A target formation energy: choosing among crystals of space group P-43m

To find which of 12 crystals of space group P-43m has a formation energy of -1.087 eV/atom, within 0.050 eV/atom, we run PBE+D3 calculations in CP2K 2026.2 on one candidate at a time. The table below lists the mean nearest-neighbour distance of every candidate, taken from earlier calculations.

```json
[
  {"candidate": "Al4SbAs3", "mean nearest-neighbour distance (Å)": 2.51},
  {"candidate": "B4SbAs3", "mean nearest-neighbour distance (Å)": 2.12},
  {"candidate": "In4SbAs3", "mean nearest-neighbour distance (Å)": 2.70},
  {"candidate": "SrLiAl3P4", "mean nearest-neighbour distance (Å)": 2.41},
  {"candidate": "GaIn3Sb4", "mean nearest-neighbour distance (Å)": 2.77},
  {"candidate": "CuAg3I4", "mean nearest-neighbour distance (Å)": 2.71},
  {"candidate": "Na3CuI4", "mean nearest-neighbour distance (Å)": 2.79},
  {"candidate": "Na3Li5Se4", "mean nearest-neighbour distance (Å)": 2.68},
  {"candidate": "Ga4SbAs3", "mean nearest-neighbour distance (Å)": 2.52},
  {"candidate": "SiSn3C4", "mean nearest-neighbour distance (Å)": 2.03},
  {"candidate": "GaIn3N4", "mean nearest-neighbour distance (Å)": 2.07},
  {"candidate": "GaIn3P4", "mean nearest-neighbour distance (Å)": 2.47}
]
```

In earlier results for crystals of space group P-43m, the formation energy mostly falls as the mean nearest-neighbour distance rises, so a larger mean nearest-neighbour distance points to a lower formation energy. This guides our choice.

1. We start with GaIn3Sb4. Its formation energy comes out as -0.133 eV/atom.
2. Since the value is too high, the next candidate has a larger mean nearest-neighbour distance: Na3CuI4 with 2.79 Å, giving -1.107 eV/atom.

This crystal meets the target within the tolerance, and the search ends after two runs.